The biaxial strain in the (100) plane required for a chosen mean nearest-neighbour distance in Sr2MnCoO6 (P4/mmm)

Find the biaxial strain in the (100) plane for which the mean nearest-neighbour distance of Sr2MnCoO6 (P4/mmm) is 2.004 Å, to within 0.001 Å. The mean nearest-neighbour distance comes from LDA calculations in VASP. The available settings are -2.4, -1.6, -0.8 and 0 %. There are no runs at any other setting.

Starting point: 0 %, which gives 2.012 Å.

We know that stretching a crystal usually moves its atoms apart. With the current value too high, that points to -0.8 %, and the run there gives 2.004 Å. Inside the tolerance. The search finishes after two runs.